# Screening crystals that contain tin by their Debye temperature

Our question is which of 9 crystals that contain tin has a Debye temperature equal to 210.6 K, within a tolerance of 10.0 K. We answer it by calculating one candidate at a time, with LDA in CP2K 2026.2.

For each candidate, the mean nearest-neighbour distance is known from earlier calculations and is shown below.

```
candidate    structure  mean nearest-neighbour distance (Å)
Si7Sn            P-43m                               2.3731
CaSn3       Cu3Au type                               3.2847
Sn3Se2S           Immm                               2.8913
Cd2Sn2AsP3          C2                               2.5141
ZnCdSn2Sb4         I-4                               2.6769
Si7Sn             Pmm2                               2.3571
Si3Ge5Sn2         Imm2                               2.4163
SnO2              Pa-3                               2.0653
GeSn2C            P3m1                               2.2846
```

For crystals that contain tin, earlier results suggest a simple rule: where the mean nearest-neighbour distance is larger, the Debye temperature is mostly lower. We let this rule guide the search. A first calculation is made for Si7Sn (P-43m). The result is 514.8 K. This is too high, so we next choose a crystal with a larger mean nearest-neighbour distance: CaSn3, whose mean nearest-neighbour distance is 3.2847 Å. It gives 218.6 K. Its value matches the target of 210.6 K within the tolerance, so this crystal is the one we sought.